**Biaxial strain in the (100) plane as a control on the density of SiO2 (rutile)**

At which biaxial strain in the (100) plane does the density of SiO2 (rutile) come to 4.368 g/cm³, within 0.009 g/cm³? Calculations with LDA in SIESTA 5.4.2 are used to answer this. Only the settings -2, -1, 0, +1 and +2 % were available for the runs.

The search begins at 0 %, with a result of 4.325 g/cm³.
With the value too low, the choice of the next setting follows from the fact that stretching a crystal usually lowers its density. It is −1 %, with a result of 4.372 g/cm³.
That result lies close enough to 4.368 g/cm³, so no further run is needed.
Between the runs, an interpolation places the setting for exactly 4.368 g/cm³ near −0.91 %.